Among 8 crystals of two elements, we look for one with an electronic permittivity of 6.418 ± 0.200. Candidates are calculated one by one with PBEsol in VASP. Each candidate's band gap, as found in earlier calculations, is given in the table.

```
candidate    structure  band gap (eV)
MgH2              Pnma           1.72
BeS           wurtzite           3.45
P3N5              Imm2           2.54
RbO              P-62m           2.00
YF3          ReO3 type           7.32
AlP        zinc blende           1.45
HfO2          P4_2/mnm           3.89
MgF2          P4_2/mnm           6.92
```

Earlier results for crystals of two elements show that those with a larger band gap mostly have a lower electronic permittivity. This guides the choice.

The first candidate is RbO. Its electronic permittivity comes out as 2.845.

Since the value is too low, the next candidate has a smaller band gap: AlP, with 1.45 eV. Result: 8.320.

A linear estimate puts the target at a band gap of about 1.64 eV. MgH2, at 1.72 eV, is the nearest remaining candidate and gives 5.919.

All three runs are done, and none gives the wanted crystal. By the search rule and the results, its band gap should be between 1.45 eV and 1.72 eV, but no untried candidate falls there. The closest result was 5.919, for MgH2.